# Which of the films that contain gallium has the wanted ionisation energy

Here, 10 films that contain gallium are candidates, and the task is to find one whose ionisation energy is 5.44 eV, within 0.06 eV. Ionisation energy is calculated for each in turn with optB88-vdW in SIESTA 5.4.2. All calculations start from structures relaxed with PBEsol. Each candidate's band gap, known from earlier calculations, is given in the following table.

```
candidate	crystal structure	film	band gap (eV)
Ga2InP3(010)	Imm2	17.7 Å	0.876
GaIn4P5(100)	Imm2	8.2 Å	1.305
GaP(11-20)	wurtzite	11.5 Å	1.489
GaIn2As3(100)	I-4m2	8.4 Å	0.900
Ga2InAs3(11-20)	P3m1	8.2 Å	1.136
AlGaO3(10-11)	R-3	4.0 Å	2.644
TaGaO4(110)	I4_1/amd	9.1 Å	3.358
AlGa2In2P5(010)	Imm2	7.9 Å	1.160
GaInSbAs(11-20)	P3m1	6.5 Å	0.692
GaIn2P3(11-20)	P3m1	8.1 Å	1.337
```

Earlier results for films that contain gallium show that those with a larger band gap mostly have a higher ionisation energy, and this guides the choice. First, Ga2InP3(010) is calculated, giving 5.27 eV. Too low. Next comes Ga2InAs3(11-20), whose band gap is larger at 1.136 eV, and it gives 5.03 eV. Against the rule of thumb, Ga2InAs3(11-20) lies further from the target, which shows that band gap alone does not decide. The search continues. GaP(11-20) follows, as its band gap of 1.489 eV is larger and the last result was too low. The result is 5.46 eV. Here the result falls within the tolerance, identifying this crystal as the one looked for.